LaCrGe3 (P6_3/mmc): determination of the biaxial strain in the (10-10) plane that yields a specified maximum atomic spin moment

At which biaxial strain in the (10-10) plane does LaCrGe3 (P6_3/mmc) attain a maximum atomic spin moment of 1.22 μB, within 0.02 μB? The question was addressed by a series of LDA calculations in VASP. Prior to these calculations, the structures had been relaxed using PBEsol. No settings other than -3, -1.5, 0, +1.5 and +3 % are accessible in the calculations.

At 0 %, the first calculation yielded 1.31 μB. A value above the target was obtained, and one run alone gives no direction, so +3 % was tried next, with the result 1.38 μB. Joining the last two results by a straight line puts the target at roughly −3.9 %. At −3 %, the nearest available setting, the result was 0.99 μB. Since the target is bracketed by the runs at −3 % and 0 %, the next run was placed at −1.5 %, giving 1.22 μB. This lies within the tolerance, and the search was completed.

All runs described above are listed in the following table in the order in which they were carried out.

| strain (%) | max. spin moment of an atom (μB) |
|---|---|
| 0 | 1.31 |
| 3 | 1.38 |
| −3 | 0.99 |
| −1.5 | 1.22 |